### A crystal with a chosen electron affinity among single layers

Aim: find which of 8 single layers has an electron affinity of 5.048 eV, within 0.050 eV. The electron affinity is calculated with PBE in Quantum ESPRESSO, one candidate at a time. These calculations start from structures relaxed with another method, r2SCAN. Table: band gap for each candidate, from earlier calculations.

```
candidate,band gap (eV)
GaInTe2,1.487
GaIn5Te6,1.448
ZrSeS,0.825
InTe,1.462
SnSeS,0.994
HfS2,1.412
Ga2InTe3,1.482
Ga3In3Te2Se4,1.440
```

Among single layers, a larger band gap mostly goes with a smaller electron affinity, according to earlier results. We use this to choose the next candidate.

Start with ZrSeS. The run gives 5.138 eV. Above the target. Next candidate: SnSeS, with a larger band gap of 0.994 eV. Result: 5.188 eV. The result for SnSeS moved away from the target. This goes against the rule of thumb. So the band gap is not all that counts. The search goes on. To bring the value down I chose HfS2, whose band gap of 1.412 eV is larger. Its result is 5.021 eV. This crystal is the one sought. The search ends.